**Setting the pressure so that Ni3PtSi4 (R3) has the required volume per atom**

Problem: at which pressure does the volume per atom of Ni3PtSi4 (R3) reach 11.51 Å³, to within 0.03 Å³? This is answered by calculations with LDA in VASP 6.6.1. Only 0, 3, 6 and 12 GPa may be used as settings for the runs.

Starting at 0 GPa, the calculation gives 11.83 Å³. At present the value is too high. It is known that pressure lowers the volume per atom, so the search moves to 6 GPa. This gives 11.51 Å³. This falls within the tolerance, which ends the search.